This search covers 12 films that contain tellurium and targets an ionisation energy of 4.535 eV within 0.040 eV. The ionisation energy is calculated for each candidate in turn, with PBEsol in GPAW. Earlier calculations give the mean nearest-neighbour distance of each candidate, listed below.

| candidate | crystal structure | film | mean nearest-neighbour distance (Å) |
|---|---|---|---|
| Ge2TeS(010) | Cm | 10.0 Å | 2.5091 |
| Sn2TeSe(11-20) | R-3m | 8.6 Å | 2.8178 |
| KNaLi2Te2(110) | Pmma | 4.6 Å | 2.8146 |
| AlAgTe2(11-20) | P3m1 | 8.8 Å | 2.6259 |
| InCuTeS(11-20) | R3m | 6.3 Å | 2.3769 |
| Ga2Cu2Te3Se(110) | – | 8 Å, Se at the surface | 2.4607 |
| CdPbTeSe(11-20) | R3m | 8.5 Å | 2.7279 |
| Na2Li2TeSe(11-20) | R3m | 11.8 Å | 2.7450 |
| Hg2TeS(11-20) | P3m1 | 4.4 Å | 2.5239 |
| Ge3SnTe4(010) | Cm | 10.6 Å | 2.7600 |
| Ge2SnTe3(010) | Cm | 4.2 Å | 2.7732 |
| Zn5Te4Se(100) | Imm2 | 4.2 Å | 2.4837 |

For films that contain tellurium, earlier results suggest that the ionisation energy is mostly lower where the mean nearest-neighbour distance is larger, and the search follows this trend.

1. Starting with AlAgTe2(11-20), we obtain an ionisation energy of 5.299 eV.
2. The value is above the target. The next candidate should have a larger mean nearest-neighbour distance. Sn2TeSe(11-20) has 2.8178 Å, and it gives 4.549 eV.

This crystal fits the search, and no further candidates need to be checked.